At which strain along [0001] under uniaxial stress does the volume per atom of BP (wurtzite) reach 12.024 Å³, within 0.020 Å³? We answer this with calculations using PET-OMat-S in UPET. Only the settings 0, +1, +2 and +3 % can be used for the runs, so we have to pick from this list.

For a start, we try +1 %, which gives 11.874 Å³.

The current result is too low. We can use what we know, namely that stretching a crystal usually gives it more volume, to pick +2 % as the next setting. It gives 11.979 Å³.

Good direction, but not enough. We try +3 %, further on, which gives 12.084 Å³.

No setting hits the target of 12.024 Å³. It falls between the results for +2 % and +3 %, which sit next to each other, yet both miss by more than the tolerance. The nearest result comes from +2 %: 11.979 Å³. Drawing a straight line between the two gives an estimate of about +2.4 %.